**Setting the change in volume per atom of BaMgC2O6 (R-3c) by variation of pressure**

The question addressed was at what pressure the change in volume per atom of BaMgC2O6 (R-3c) would be -7.348 %, with a tolerance of 0.900 %. It was answered by a series of PBE calculations in VASP 6.6.1. The calculations were restricted to 4, 8, 12 and 16 GPa, and no other settings were available.

Starting at 12 GPa, the calculation gave a value of -13.206 %. This was lower than the target. A single result did not show in which direction to move, so the calculation was repeated at 16 GPa, which gave -16.007 %. A straight line through the last two results reached the target at about 3.6 GPa. The nearest available setting was 4 GPa, which gave -5.476 %. Drawing a straight line through the two most recent results gave an estimate of about 6.1 GPa. At 8 GPa, the nearest setting available, the value was -9.785 %. Between the neighbouring settings 4 GPa and 8 GPa the value passed the target of -7.348 %, yet both results remained outside the tolerance. Setting 4 GPa gave the closest value, -5.476 %, and a straight line through the two results reached the target near 5.7 GPa.